## A target minimum direct gap among crystals of space group R3

Which of 11 crystals of space group R3 has a minimum direct gap of 3.37 eV, within 0.10 eV? The minimum direct gap is calculated for one candidate at a time with MS2 in GPAW. Before these calculations, the structures were relaxed with PBE. The table below lists the mean atomic masses of the candidates, which are already known.

```
candidate,mean atomic mass (u)
MgCdSn2O6,47.0
Li2TaNbSe6,76.2
GaIn3S6,60.7
Li2TaNbO6,38.4
Nb2PbO6,54.3
AlGa2As3,65.2
Al2GaInO6,33.5
Ta2PbO6,73.9
LuAl2GaO6,39.5
AlGa2N3,34.7
AlGa2P3,43.2
```

Among crystals of space group R3, a higher mean atomic mass has in earlier results mostly gone together with a smaller minimum direct gap. The search draws on this tendency.

Starting with AlGa2P3, we obtain 1.99 eV.

This is too low, so a crystal with a lower mean atomic mass comes next. It is AlGa2N3, with a mean atomic mass of 34.7 u, and it gives 2.58 eV.

The result falls short of the target. We therefore turn to Al2GaInO6, whose mean atomic mass of 33.5 u is lower. Its value is 3.35 eV.

This value is close enough to the target of 3.37 eV. The search among the crystals ends here.